Which of the crystals that contain germanium reaches a target band gap

Among 12 crystals that contain germanium, we look for a band gap of 3.243 eV within 0.100 eV, computing each candidate with GLLB-SC in GPAW 26.7.0. Before these calculations, we relax the crystal structures with PBE.

We start from the mean atomic mass, which is known for all candidates:

| candidate | mean atomic mass (u) |
|---|---|
| SiGeO4 (P2_1/c) | 27.5 |
| Si13Ge3 (Cm) | 36.4 |
| GeSe2 (I-42d) | 76.9 |
| SiGe (C2/m) | 50.4 |
| GeSn2N4 (Pm) | 52.3 |
| Ge3Sn3N8 (R3) | 49.0 |
| SiGe2PbSe5 (Cm) | 86.2 |
| Si3Ge (Pm) | 39.2 |
| GeS2 (Fdd2) | 45.6 |
| Si6Ge5Sn (Cm) | 54.2 |
| Si3Ge3N8 (Imm2) | 29.6 |
| TiGeO4 (Pmmm) | 30.7 |

Among crystals that contain germanium, a higher mean atomic mass has mostly gone together with a smaller band gap in earlier results, and the search makes use of this.

1. For GeSn2N4, the first candidate, we obtain a band gap of 1.300 eV.
2. Too low. Next comes Si3Ge3N8, with a lower mean atomic mass of 29.6 u. We obtain 3.805 eV.
3. A straight line through the two latest results points to a mean atomic mass near 34.7 u. Of the candidates left, Si13Ge3 (36.4 u) fits best. It gives 1.008 eV.
4. Drawing a straight line through the last two results, we expect the target at a mean atomic mass of about 31.0 u. The nearest candidate left is TiGeO4 (30.7 u), which yields 3.189 eV.

The value meets the target of 3.243 eV within the tolerance, so this crystal is the one we want.